This brief searches 11 crystals of space group R-3 for a volume per atom of 9.0 Å³ within 0.3 Å³. Candidates are calculated one by one with r2SCAN+rVV10 in the unnamed plane-wave code. The mean atomic mass of each candidate is already known and is listed below.

| candidate | mean atomic mass (u) |
|---|---|
| La2HfPbO6 | 75.95 |
| HfZnO3 | 58.37 |
| HfCdO3 | 67.78 |
| Ni2PtSe6 | 87.37 |
| ZnSiO3 | 28.29 |
| TiZnO3 | 32.25 |
| Li2NbBiO6 | 41.18 |
| ZrZnO3 | 40.92 |
| Ga2S3 | 47.13 |
| Ba2LaTaO6 | 69.05 |
| MnSnO3 | 44.33 |

Earlier results for crystals of space group R-3 show that those with a higher mean atomic mass mostly have a larger volume per atom, which guides the choice. A first calculation, for ZrZnO3, gives 11.6 Å³. That is too high. The next candidate has a lower mean atomic mass: ZnSiO3 (28.29 u), which gives 8.9 Å³. This crystal is the one sought, and the search ends.